Calculations with LDA (SIESTA 5.4.2) are used to find the biaxial strain in the (001) plane that brings the density of BaTiO3 (cubic perovskite) to 6.435 g/cm³, within 0.010 g/cm³. Calculations are available only at the following settings: -2.4, -1.6, -0.8 and 0 %.

The first run, at 0 %, gives 6.306 g/cm³. It is known that stretching a crystal usually lowers its density. As the value so far is too low, the search moves to -0.8 %, which gives 6.373 g/cm³. From a straight line through the last two runs, the target lies at about -1.54 %. The run at -1.6 %, the closest available setting, gives 6.439 g/cm³. As this is within tolerance of the target value, no further runs are needed.